### The biaxial strain in the (001) plane at which Ta2O5 (Cmmm) reaches a target maximum zone-centre phonon frequency without LO shift

The aim here is to find the biaxial strain in the (001) plane that gives Ta2O5 (Cmmm) a maximum zone-centre phonon frequency without LO shift of 799.70 cm⁻¹ within 5.00 cm⁻¹. All calculations were done with PBE in VASP. Only 0, +0.75, +1.5 and +2.25 % can be used as settings.

At 0 %, the first calculation yields 833.37 cm⁻¹. First run: an extreme setting, and the value is too high. There is nothing further out in that direction, so the search moves the other way. +1.5 % gives 771.47 cm⁻¹.

Drawing a straight line through the two most recent results puts the target at roughly +0.82 %. The nearest setting I can use is +0.75 %. It gives 801.84 cm⁻¹. This falls within the tolerance, which ends the search after three runs.